The question here is at which share of Al replaced by Cu the Debye temperature of Al (fcc) reaches 494.02 K, within 6.00 K. We answer it with r2SCAN calculations in the unnamed code. The set of settings that can be run is fixed to 0, 25, 75 and 100 %.

To begin, we calculate at 100 %. The result is 369.79 K.

With the first run at the end of the range already too low, every remaining candidate lies on one side. The workflow picks 75 % and obtains 386.34 K.

We are getting closer but are not there yet, so we continue to 25 % and obtain 451.26 K.

Still short of the target after a step in the right direction. At 0 %, further along, the value is 494.02 K.

This is within the tolerance of the target, so the search stops here.